Strain normal to the plane of Si3GeO8 (C2) as a function of biaxial strain in the (001) plane

At what biaxial strain in the (001) plane is the strain normal to the plane of Si3GeO8 (C2) equal to 1.62 %, within 0.30 %? Rigid-ion Morse calculations in LAMMPS give the answer. The search is limited to -2.4, -1.2, +1.2 and +2.4 %, as runs at other settings are not possible.

The first run, at +1.2 %, gives 1.03 %. That is too low, and one run does not show which way to go. A second run at -2.4 % gives -0.96 %. The last two results, joined by a straight line, hit the target at about +2.3 %. A run at +2.4 %, the nearest setting, gives 2.51 %. Between +1.2 % and +2.4 % the result crosses 1.62 %, yet neither setting lands within the tolerance. No setting in between is available. The nearest result is 1.03 %, from +1.2 %. Interpolating linearly gives about +1.7 %.